The question addressed is which biaxial strain in its plane gives HfTiSe2S2 (single layer) a minimum direct gap of 0.78 eV to within 0.02 eV. The answer comes from a series of HSE03 calculations in the unnamed plane-wave code. The structures used here were relaxed beforehand with r2SCAN, a separate method from the one used for the properties. The available settings are -1.6, -0.8, 0, +0.8 and +1.6 %, and runs at any other setting are not possible.

A first calculation at 0 % yields 0.72 eV. Because the result is too low and one run cannot tell which way to go, +0.8 % is tried as a second setting, giving 0.82 eV. Between 0 % and +0.8 %, two neighbouring settings, the result crosses the target of 0.78 eV, although neither run lands within the tolerance. The workflow reports +0.8 % as the closest, with 0.82 eV, and notes that interpolating linearly between the two results gives about +0.48 %.